**Selecting among crystals that contain indium by their Debye temperatures**

I ask which of 9 crystals that contain indium has a Debye temperature of 233 K, within 10 K, and calculate the Debye temperature one candidate at a time with MACE-MPA-0 in MACE.

For guidance, the table below gives the known mean atomic mass of each candidate.

| candidate | structure | mean atomic mass (u) |
|---|---|---|
| ZrIn3N4 | Pm-3m | 61.5 |
| Sc2Al5InO12 | R3 | 26.6 |
| Al2InCuO4 | P-6m2 | 37.0 |
| Al2In6SbAs7 | Amm2 | 86.8 |
| Ga3InAs4 | Cm | 78.0 |
| InNi2Cu | P4/mmm | 73.9 |
| Sc3InO6 | Pc | 34.6 |
| In2AgAu2 | P-3m1 | 146.3 |
| Hf2InTlO6 | Amm2 | 77.2 |

For crystals that contain indium, earlier results indicate that the Debye temperature is mostly lower where the mean atomic mass is higher. This guides my choice.

For the first candidate, Ga3InAs4, the calculation gives 259 K. The value lies above the target, so I select Al2In6SbAs7, with a higher mean atomic mass of 86.8 u. I find 230 K. This crystal is the one sought, as its value is close enough to 233 K to meet the tolerance.